# Finding the share of As replaced by P that gives B2SbAs (P-4m2) the wanted density

At what share of As replaced by P does the density of B2SbAs (P-4m2) come to 5.012 g/cm³, within 0.040 g/cm³? This is settled by calculations with VASP 6.6.1 using PBEsol. Only the settings 0, 25, 50, 75 and 100 % are accessible to the calculations, which restricts the comparison to these points.

The search begins at 0 %, where the result is 5.764 g/cm³.

A value that is too high at the very end of the range leaves only the settings on one side to be tried, and the search accordingly moved to 50 %, where the result was 5.402 g/cm³.

Continuing in the same direction, the next run at 75 % returns 5.202 g/cm³.

Drawing a straight line through the last two points suggests roughly 99 %, so the run is made at the nearest setting, 100 %, which yields 4.997 g/cm³.

This lies within the tolerance, and the search ended there.